Step by step: choosing the biaxial strain in the (0001) plane for a wanted in-plane stress in AlGaInN3 (P3m1)

Here we want to know what biaxial strain in the (0001) plane brings the in-plane stress of AlGaInN3 (P3m1) to 2.600 GPa, within a tolerance of 0.500 GPa. Each step is a calculation with PBE using GPAW. In this tutorial, the only settings we can run are -1.5, -0.75, +0.75 and +1.5 %.

As a first run, we take +1.5 %. This gives 4.644 GPa. So far the value is too high. Since more stretching needs more tensile stress, the next setting should lie on the side this points to, so we try -0.75 %. It gives -2.577 GPa.

From the last two runs, a linear estimate puts the target at roughly +0.86 %. We take +0.75 %, the nearest available setting, and obtain 2.379 GPa. This result is close enough to the target of 2.600 GPa, and the search stops here after three runs.